The question in this section is which of 11 crystals that contain caesium has a mean nearest-neighbour distance of 2.8909 Å, to within 0.0500 Å. The mean nearest-neighbour distance was calculated one candidate at a time with PET-MAD-S 1.6+D3(BJ) in UPET 0.3.1.

The mean atomic mass was already available for all the candidates and is listed below.

| candidate | mean atomic mass (u) |
|---|---|
| Cs3Rb2Ca2As3 (Imm2) | 87.46 |
| CsK3F4 (Pm-3m) | 40.77 |
| CsPbBr3 (cubic perovskite) | 115.96 |
| Cs2AlAgF6 (Fm-3m) | 51.47 |
| Cs2PdCl4 (P4/mmm) | 73.43 |
| CsKAgSbCl6 (F-43m) | 61.43 |
| CsSnCl3 (cubic perovskite) | 71.59 |
| Cs2TeCl6 (Fm-3m) | 67.35 |
| CsMgF3 (cubic perovskite) | 42.84 |
| Cs2SnBr6 (Fm-3m) | 95.99 |
| CsK2Sb (Heusler) | 83.22 |

For crystals that contain caesium, earlier results suggest that a higher mean atomic mass usually goes with a larger mean nearest-neighbour distance. This trend helped to decide which candidate to try next.

The first candidate is CsPbBr3, and its mean nearest-neighbour distance comes out as 3.1941 Å. Since the result is too high, I moved to Cs2SnBr6, whose mean atomic mass is lower at 95.99 u, and this gives 2.8884 Å. This is within the tolerance, so this crystal is the one that was being looked for.